Here the task is to find, among 14 films with (10-11) faces, a crystal with a surface energy of 1.8 J/m², within 0.1 J/m². The surface energy is calculated in GPAW with PBEsol, candidate by candidate. The mean nearest-neighbour distance of every candidate is known from previous calculations and is collected in the following table.

```
candidate        crystal structure    film  mean nearest-neighbour distance (Å)
MgGeO3(10-11)                  R-3   8.2 Å                                 1.87
PtTe(10-11)                   R-3m   6.8 Å                                 2.59
BaGe3(10-11)              P6_3/mmc   3.8 Å                                 2.72
Y2C(10-11)                    R-3m   6.1 Å                                 2.32
Lu2O3(10-11)                 P-3m1   8.1 Å                                 2.19
AlB2(10-11)                 P6/mmm  18.3 Å                                 1.92
CaCd2Sb2(10-11)              P-3m1  14.2 Å                                 2.88
Te(10-11)                   P3_121   5.3 Å                                 2.70
As3P(10-11)                   R-3m  16.2 Å                                 2.40
TiO2(10-11)                 P3_121   3.9 Å                                 1.87
Y2TeO6(10-11)                  R-3   9.8 Å                                 1.97
AlCoO3(10-11)                  R-3   7.9 Å                                 1.82
Al(10-11)                      hcp  10.9 Å                                 2.83
SiC2(10-11)                  P-3m1  11.9 Å                                 1.62
```

The choice of candidates rests on earlier results for films with (10-11) faces: in these, a larger mean nearest-neighbour distance usually comes with a lower surface energy. The calculation for the first candidate, BaGe3(10-11), yields 0.6 J/m². The value falls short of the target, so the search moves to a smaller mean nearest-neighbour distance, taking Y2TeO6(10-11) (1.97 Å). Its result is 0.8 J/m². Too low a result calls for a smaller mean nearest-neighbour distance. The choice falls on AlCoO3(10-11), whose mean nearest-neighbour distance is 1.82 Å, and it gives 2.7 J/m². To bring the value down, a crystal with a larger mean nearest-neighbour distance is needed. AlB2(10-11), with 1.92 Å, gives 1.7 J/m². It is thus the crystal that was looked for.